For Mg2TiGeO6 (R3) we ask which pressure gives a volume per atom of 9.37 Å³ within 0.04 Å³. The answer comes from a series of rigid-ion Morse calculations carried out in LAMMPS. We can only run the calculation at the following settings: 0, 5, 10, 15 and 20 GPa.

Our first calculation is at 0 GPa. It gives 10.24 Å³. So far the result is too high. We know that pressure lowers the volume per atom, and this tells us which side to move to. The next setting is 5 GPa, and it gives 9.97 Å³.

Fitting a straight line through the last two results gives about 16.1 GPa. The next run is at 15 GPa, as close as we can get, and it gives 9.54 Å³. A linear estimate from the last two runs puts the target near 19.0 GPa. We run at 20 GPa, the closest available setting, and get 9.35 Å³. Since this lies within the tolerance, we stop here.

All the runs above appear in the table below, in the order in which they were performed.

```
pressure (GPa)  volume per atom (Å³)
0                              10.24
5                               9.97
15                              9.54
20                              9.35
```